We search 9 crystals that contain indium for a minimum optical phonon frequency of 115.3 cm⁻¹ within 4.0 cm⁻¹, running HSE06 in the unnamed plane-wave code on one candidate after another.

The following table gives the mean atomic mass of every candidate.

```
candidate  structure  mean atomic mass (u)
InNi3N         Pm-3m                    61
Sc3InN         Pm-3m                    53
InAg5          P-62m                   109
Y3InN          Pm-3m                    79
InPd5          P-62m                   108
AlGaInSb3         Cm                    96
InSn       NiAs type                   117
Er3InN         Pm-3m                   126
AlGa4InN6       Cmmm                    42
```

Within crystals that contain indium, a higher mean atomic mass mostly means a lower minimum optical phonon frequency, as earlier results show. This trend steers the selection. The search begins with InSn. Its minimum optical phonon frequency comes out at 71.3 cm⁻¹. The value undershoots, so we select Y3InN, whose mean atomic mass of 79 u is lower. This gives 114.9 cm⁻¹. This crystal meets the target of 115.3 cm⁻¹, so the search ends after two runs.